### Search over pressure for a set volume per atom of BaMgSe2 (R-3m)

Search for the pressure that brings the volume per atom of BaMgSe2 (R-3m) to 26.28 Å³, within 0.10 Å³, using PBE calculations in VASP 6.6.1. We are restricted to 0, 2, 4 and 6 GPa. Any other setting cannot be run.

Run 1, at 0 GPa, gives 28.40 Å³. The result is too high, and pressure lowers the volume per atom. Moved to 2 GPa accordingly, which gives 27.27 Å³. Drawing a straight line through the last two points puts the target near 3.8 GPa. The closest setting on offer is 4 GPa. Result: 26.33 Å³. This is close enough to 26.28 Å³, so the search ends here, after three runs.

Each of the runs above appears in the following table, in chronological order.

```
pressure (GPa),volume per atom (Å³)
0,28.40
2,27.27
4,26.33
```